The aim is to find the pressure at which ZrO2 (fluorite) has a band gap of 4.15 eV, within 0.01 eV. The band gap is calculated with r2SCAN in the unnamed code. Calculations are available only at -2, -1, 0, 0.9, 2.1, 4.5, 9, 15, 22.5 and 30 GPa.

At 0 GPa, the first run yields 3.89 eV. This is too low, and one run does not show in which direction to go, so a second run is made at 9 GPa. It gives 3.99 eV. A straight line through the two latest runs meets the target at roughly 23.40 GPa. The next run is therefore at 22.5 GPa, the nearest available setting, giving 4.11 eV. From a linear estimate through the last two points, the target lies at about 27.00 GPa. The run at the nearest available setting, 30 GPa, gives 4.17 eV. The results for 22.5 GPa and 30 GPa, two neighbouring settings, lie on either side of 4.15 eV and both miss the tolerance. The best available setting is 30 GPa, giving 4.17 eV. By linear interpolation, the target corresponds to approximately 27.50 GPa.